Search over the strain along [010] under uniaxial stress for ZnWO4 (P2/c), target volume per atom 11.393 Å³, tolerance 0.008 Å³. Method SevenNet-l3i5+D3(BJ), program SevenNet. The calculations can be done at -1, 0, +1 and +2 % and at no other settings.

At +1 % the first run gives 11.371 Å³. Value too low at this point. Because stretching a crystal usually gives it more volume, the correction points toward +2 %. Run at +2 %: 11.413 Å³. Between +1 % and +2 % there is no further setting, and the target 11.393 Å³ lies between their results without either being within tolerance. Nearest result: 11.413 Å³, from +2 %. Estimated crossing by straight line: about +1.5 %.